The goal is the biaxial strain in the (001) plane at which CaCdSn2 (P4/mmm) has a volume per atom of 26.31 Å³, to within 0.05 Å³. Each run uses PET-OMat-S in UPET 0.3.1. Only -1.2, 0, +1.2 and +2.4 % are open to calculation.

A first calculation at +1.2 % gives 26.63 Å³. Current value: too high. Because stretching a crystal usually gives it more volume, we move to -1.2 %. Result: 25.91 Å³. A straight line through the last two results points to +0.1 %. The nearest setting we can use is 0 %. It gives 26.30 Å³. That is within the tolerance, so no further run is needed. Total: three runs.

The following table gathers the runs above in the order made.

```
strain (%)  volume per atom (Å³)
1.2                        26.63
-1.2                       25.91
0                          26.30
```